Calculations with WC in GPAW 26.7.0 are used to search 8 crystals with the Heusler structure that contain nickel for one with a lattice parameter a of 5.85 Å, within 0.01 Å. Only one candidate is calculated at a time.

For all candidates, the mean atomic mass is known in advance. The values are as follows.

| candidate | mean atomic mass (u) |
|---|---|
| MgZnNi2 | 52 |
| MnInNi2 | 72 |
| MgNi2Sn | 65 |
| LiAl2Ni | 30 |
| MnNi2Sb | 74 |
| MgGaNi2 | 53 |
| MnGaNi2 | 61 |
| MnNi2Sn | 73 |

Earlier results for crystals with the Heusler structure that contain nickel show a tendency for a higher mean atomic mass to go with a larger lattice parameter a, and this tendency guides the search. The first candidate chosen is MgZnNi2. Its lattice parameter a is calculated as 5.83 Å. A value below the target calls for a crystal with a higher mean atomic mass. The choice falls on MgGaNi2 (53 u), which yields 5.86 Å. This result is within the tolerance of the target, so the search among the crystals is complete.